Locating a crystal with a set electron affinity among films with (10-10) faces that contain germanium

Among 9 films with (10-10) faces that contain germanium, an electron affinity of 4.11 eV, within 0.09 eV, is sought. Each candidate is calculated in turn with PBEsol in GPAW.

The band gap of each candidate, known from earlier calculations, is listed below.

```
candidate       crystal structure              film  band gap (eV)
SiGe(10-10)                P6_3mc  13.6 Å, H-capped          0.518
K2GeF6(10-10)               P-3m1            19.5 Å          5.970
SiGe2Sn(10-10)             P6_3mc   7.1 Å, H-capped          0.687
SiGe5C6(10-10)               P31m            14.3 Å          0.295
GeC(10-10)               wurtzite  11.2 Å, H-capped          2.510
SiGe3(10-10)               P6_3mc  13.7 Å, H-capped          0.566
Ge3Sn(10-10)                P-3m1   7.2 Å, H-capped          0.598
GeSn(10-10)              wurtzite   3.7 Å, H-capped          1.301
Ge(10-10)                     R-3   9.3 Å, H-capped          0.325
```

The choice is guided by earlier results for films with (10-10) faces that contain germanium: a larger band gap usually comes with a smaller electron affinity.

The search starts with SiGe5C6(10-10), which gives 4.22 eV.

This is too high, so the next candidate has a larger band gap: SiGe(10-10), with 0.518 eV. It gives 3.81 eV.

The value lies below the target, so Ge(10-10) is chosen for its smaller band gap, 0.325 eV. It yields 4.10 eV.

That is close enough to the target, and this crystal is the one looked for.